We determine the biaxial strain in the (0001) plane for which the c-axis lattice thermal conductivity at 300 K of ScAlN2 (R-3m) equals 23.32 W/(m K) within 0.50 W/(m K), and we do so by running PBEsol calculations in VASP. Our runs are limited to the settings -1.6, -0.8, 0, +0.8 and +1.6 %.

The first run, at 0 %, gives 26.18 W/(m K). We are above the target but cannot yet tell which way to go, so we run at −1.6 % as well. This gives 31.42 W/(m K). The last two runs suggest, by a straight line, that the target lies at about +0.87 %. We therefore run at +0.8 %, the closest available choice, and get 23.51 W/(m K). This meets the target of 23.32 W/(m K) within the tolerance, and the search finishes after three runs.

Here are all the runs described above, listed from first to last:

```
strain (%)  c-axis lattice thermal conductivity at 300 K (W/(m K))
0                                                            26.18
−1.6                                                         31.42
0.8                                                          23.51
```